## Searching crystals that contain beryllium for a given minimum direct gap

Here the search is over 11 crystals that contain beryllium for a minimum direct gap of 1.893 eV, allowing 0.200 eV. The calculations are done one at a time with PBE in GPAW 26.7.0. All structures used here come from an earlier relaxation with PBEsol.

The table below lists the mean atomic mass of each candidate, which is known in advance.

```
candidate            mean atomic mass (u)
KBeSb (P6_3/mmc)                       57
Be3CdO4 (Pm)                           25
ZnBe2Cd3S6 (P1)                        51
Zn2Be2Te2SeS (P3m1)                    64
BeO (zinc blende)                      13
ZnBeS2 (P-4m2)                         35
BeHgS2 (P-4m2)                         68
RbBe2BO3F2 (R32)                       22
ZnBe2Cd3O6 (P1)                        43
ZnBeO2 (I-42d)                         27
MgBeSe2 (P3m1)                         48
```

To choose the next candidate, it helps that for crystals that contain beryllium a higher mean atomic mass has mostly gone with a smaller minimum direct gap in earlier results.

1. Starting with ZnBeS2, the calculated minimum direct gap is 3.322 eV.
2. The value is above the target. A crystal with a higher mean atomic mass is needed, so I took MgBeSe2 (mean atomic mass of 48 u), and it gives 2.541 eV.
3. From a straight line through the two most recent results, the target should sit at a mean atomic mass of about 59 u. The best match left is KBeSb at 57 u, giving 1.306 eV.
4. Fitting a straight line to the last two results suggests a mean atomic mass of about 53 u. Among the remaining candidates, ZnBe2Cd3S6 (51 u) is nearest, and it gives 2.038 eV.

With this result the crystal counts as a match for 1.893 eV, and no further candidates need to be checked.